Which of 8 crystals of space group Imm2 that contain fluorine has a band gap on the k-point mesh of 2.15 eV, within 0.07 eV, is examined here with PBE+U in VASP, the band gap on the k-point mesh being calculated for one candidate at a time. A gap below 0.1 eV counts as zero.

As a starting point, the formation energy of each candidate, as determined in earlier calculations, is shown below.

```
candidate,formation energy (eV/atom)
Mn4O3F5,-2.49
Na2Fe2F7,-2.80
In2FeNiF7,-2.31
Li2CrFeF7,-2.93
NaMn2TlF7,-2.76
Li2VFeF7,-2.99
KNaFe2F7,-2.84
NaLiMn2F7,-2.91
```

The choice of candidates was guided by earlier results for crystals of space group Imm2 that contain fluorine, according to which those with a higher formation energy mostly show a smaller band gap on the k-point mesh.

The first candidate is NaLiMn2F7, for which a band gap on the k-point mesh of 0.34 eV is obtained. The value is too low, and Li2VFeF7, having a lower formation energy of −2.99 eV/atom, is therefore examined. It gives 2.13 eV. This crystal meets the target within the tolerance and is thus the one being looked for.